Which of these 12 crystals of space group Pm has a band gap of 0.68 eV, within 0.10 eV? To answer that, the candidates were calculated one at a time with PBE in Quantum ESPRESSO.

For each candidate, the mean atomic mass is already known, as listed below.

```
candidate   mean atomic mass (u)
Pb4Te2SeS                  149.4
Ga2In2SbP3                  73.0
Sc3GaN4                     32.6
TiNbV2O8                    30.9
Si3GeSn4                    79.0
ZrHfRe2Si2                 116.4
Al2GaN3                     27.6
AlGa2TlP4                   61.8
Zn7HgSe8                    80.6
Nb2AlCoS2                   56.0
Si2GeSn3N8                  42.6
ZrSi4GeN8                   27.7
```

Among crystals of space group Pm, a higher mean atomic mass has mostly gone with a smaller band gap in earlier results. I used that to guide the choice. Starting with Sc3GaN4, the calculated band gap is 1.19 eV. The value is too high. Going to a higher mean atomic mass leads to Si2GeSn3N8 at 42.6 u, which gives 1.26 eV. The result for Si2GeSn3N8 moved away from the target, against the rule of thumb, so the mean atomic mass is not all that counts. The search goes on. Since the value is too high, AlGa2TlP4 is tried next, having a higher mean atomic mass of 61.8 u. It yields 0.69 eV. That is close enough to 0.68 eV, so the search stops with this crystal.